Which of 13 crystals of space group Immm has a mean nearest-neighbour distance of 2.1878 Å, within 0.0300 Å? The mean nearest-neighbour distance is calculated with PBEsol in GPAW, one candidate at a time.

The known mean atomic masses of the candidates are listed below.

```
candidate   mean atomic mass (u)
Zr2Nb3CN4                  52.92
Rh2Ru                     102.30
TiVGe2                     61.02
HfSn3O8                    55.22
PbC3O8                     30.94
AlRu3                      82.55
Ti2CrN3                    31.63
Hf3SiO8                    57.63
ZrTi3O8                    30.23
Cd2SnTeSe2                104.85
NiIr2                     147.71
Ge2SnSe3                   83.48
Ta4WC5                     96.77
```

For crystals of space group Immm, earlier results show that the mean nearest-neighbour distance is mostly larger when the mean atomic mass is higher, so the next candidate is chosen with that in mind.

Calculated first, Ge2SnSe3 gives a mean nearest-neighbour distance of 2.7897 Å. That is too high, so a crystal with a lower mean atomic mass comes next: ZrTi3O8, with 30.23 u. It gives 1.9602 Å. By a straight line through the last two results, the target lies at a mean atomic mass of roughly 44.84 u. Next is Zr2Nb3CN4 (52.92 u), with a result of 2.2038 Å. This crystal meets the target within the tolerance, which ends the search.